Among 11 point defects in crystals that contain selenium, we looked for a change in volume per atom of -1.7 % to within 0.2 %, calculating one candidate at a time with r2SCAN+D3(BJ) in VASP 6.6.1.

Earlier calculations had given the distance to the site's neighbours for every candidate, as shown in the following table.

<table>
<tr><th>candidate</th><th>crystal structure</th><th>defect</th><th>mean distance to neighbours (Å)</th></tr>
<tr><td>TiMoTe2Se2</td><td>P3m1</td><td>Bi-doped, cell of 24 atoms</td><td>2.88</td></tr>
<tr><td>NbMoSe3S</td><td>P3m1</td><td>P-doped, cell of 36 atoms</td><td>2.43</td></tr>
<tr><td>Pt2SnSe6</td><td>P-3m1</td><td>Cl-doped, cell of 36 atoms</td><td>2.57</td></tr>
<tr><td>GaIn3Se4</td><td>P3m1</td><td>Pb-doped, cell of 32 atoms</td><td>2.84</td></tr>
<tr><td>WMoSe2S2</td><td>P-6m2</td><td>As-doped, cell of 24 atoms</td><td>2.53</td></tr>
<tr><td>Pt2Se3S</td><td>Pm</td><td>12.5% Sb</td><td>2.65</td></tr>
<tr><td>HfSnSe4</td><td>P-3m1</td><td>V-doped, cell of 36 atoms</td><td>2.53</td></tr>
<tr><td>W3MoSeS7</td><td>P3m1</td><td>4.76% Sb</td><td>2.75</td></tr>
<tr><td>In2TeSe</td><td>R3m</td><td>Bi-doped, cell of 28 atoms</td><td>2.88</td></tr>
<tr><td>ZrHf3Se3S5</td><td>Cm</td><td>V-doped, cell of 24 atoms</td><td>2.49</td></tr>
<tr><td>NbWMo2Se8</td><td>P-6m2</td><td>Bi-doped, cell of 36 atoms</td><td>2.86</td></tr>
</table>

We used a trend from earlier results for point defects in crystals that contain selenium: those with a larger distance to the site's neighbours mostly have a larger change in volume per atom.

We started with V-doped ZrHf3Se3S5, which gave -2.1 %. The value was below the target. We moved to a larger distance to the site's neighbours and took V-doped HfSnSe4 (2.53 Å), which gave -1.6 %. This was the crystal we were looking for, so the search ended after two runs.